Finding the biaxial strain in the (001) plane that gives TaNbO5 (P2/m) the wanted minimum direct gap

Goal: find the biaxial strain in the (001) plane at which TaNbO5 (P2/m) has a minimum direct gap of 2.623 eV, give or take 0.010 eV. Method: PBEsol in VASP 6.6.1. For this check, the available settings are -2.4, -1.2, 0, +1.2 and +2.4 %, so the answer has to come from one of those.

Run 1 at -1.2 % comes out at 2.737 eV. The value is above the target, but one run says nothing about the slope. A second run at +1.2 % gives 2.617 eV. That meets the target of 2.623 eV within the tolerance. The search is finished.